We look for the strain along [11-20] under uniaxial stress that brings the minimum direct gap of WMoSe2S2 (P3m1) to 1.49 eV, with a tolerance of 0.01 eV, using LDA calculations in GPAW 26.7.0. The crystal structures had been relaxed with PBE+D3(BJ) before these calculations were carried out. Calculations can only be run at the following settings: -1, 0, +1 and +2 %.

The first calculation is made at 0 % and gives 1.44 eV. That value is too low, but a single run does not show in which direction to move. A second run at -1 % gives 1.49 eV. That is within the tolerance, so the search finishes after two runs.